Which of 11 crystals that contain indium has a band gap of 2.06 eV, within 0.07 eV? To answer this, the band gap was calculated one candidate at a time using PBE in SIESTA 5.4.2. The crystal structures used here had already been relaxed with PBEsol before these calculations were carried out. The following table gives the mean atomic mass of each candidate, which was known before the search.

```
candidate            mean atomic mass (u)
Al3InN4 (Pm-3m)                     31.47
Al2In2As3N (R3m)                    65.30
CrInO3 (Pnma)                       42.96
ScGa2InO6 (P-3m1)                   39.52
In2S3 (P6_1)                        65.16
Ba3In2O6 (I4/mmm)                   67.06
Sc4Al2GaInN8 (P2/m)                 33.15
YAl2Ga4InN8 (Pm)                    40.54
Y4Sc2GaInN8 (Cm)                    46.38
Al3InCd2O8 (Cm)                     39.18
NaInTe2 (I4/mcm)                    98.25
```

The choice of candidates was guided by earlier results for crystals that contain indium, which show that those with a higher mean atomic mass mostly have a smaller band gap. Starting with YAl2Ga4InN8, the band gap comes out as 1.57 eV. The result is too low, which points to a lower mean atomic mass. The next candidate is therefore Al3InN4, with a mean atomic mass of 31.47 u, and it gives 2.09 eV. That is within the tolerance, which identifies this crystal as the one being searched for.